## Selecting from crystals of space group P2_1/c by band gap

We searched 11 crystals of space group P2_1/c for one with a band gap of 2.37 eV, to within 0.10 eV. Candidates were calculated one after the other with HSE06 in VASP 6.6.1. All structures were taken from an earlier relaxation with PBE+D3(BJ).

Before the search, the mean atomic mass of each candidate was already available. It is listed below.

```
candidate  mean atomic mass (u)
SiSe2                        62
P2Se3                        60
As2Se3                       77
NaBH4O4                      10
NbCl5                        45
As2S3                        49
AsCl5                        42
TaCl5                        60
PCl5                         35
CuTe2Cl                      89
SiS2                         31
```

For crystals of space group P2_1/c, earlier results indicate that the band gap is mostly smaller where the mean atomic mass is higher. The choice of candidates follows this trend.

The first candidate is SiS2, whose band gap comes out as 3.98 eV. Since the result is too high, we moved to a higher mean atomic mass and calculated As2S3 (49 u), obtaining 2.37 eV. That matches the target of 2.37 eV, so this is the crystal sought, found after two runs.